# Finding the strain along [110] under uniaxial stress that gives ZnTe (zinc blende) a target density

For ZnTe (zinc blende), we look for the strain along [110] under uniaxial stress giving a density of 5.768 g/cm³, accepting results within 0.006 g/cm³. The calculations use PBEsol in VASP 6.6.1. The permitted settings are fixed at -2.4, -1.2, 0, +1.2 and +2.4 %, and no other values can be requested.

The search begins with a run at 0 %. The result is 5.735 g/cm³. At this point the result is too low. It is known that stretching a crystal usually lowers its density, so the search moves to -2.4 %, obtaining 5.797 g/cm³. The last two runs, joined by a straight line, point to about -1.3 %. Running at the nearest available setting, -1.2 %, gives 5.766 g/cm³. As this falls within the tolerance, the search is complete after three runs.

For reference, the runs are tabulated below in the sequence in which they were made.

| strain (%) | density (g/cm³) |
|---|---|
| 0 | 5.735 |
| -2.4 | 5.797 |
| -1.2 | 5.766 |